To answer at which strain along [0001] under uniaxial stress the band gap of ZnO (wurtzite) reaches 2.325 eV within 0.006 eV, runs with HSEsol in the unnamed plane-wave code are carried out. Relaxed structures were taken from a prior step with PBE. Within this work, runs are possible at -1.2, 0, +1.2 and +2.4 % and at no other settings.

First, 0 % is tried, giving 2.307 eV.

The value is too low. Which way to move is not yet known from one run, so +1.2 % is tried next and gives 2.273 eV.

Since the last step moved away from the target, the search turns to −1.2 % on the other side, giving 2.337 eV.

Between the neighbouring settings −1.2 % and 0 %, the results bracket the target of 2.325 eV without either falling inside the tolerance. The search therefore finds no suitable setting. Closest is −1.2 %, which gives 2.337 eV, and a straight line between the two results meets the target at about −0.7 %.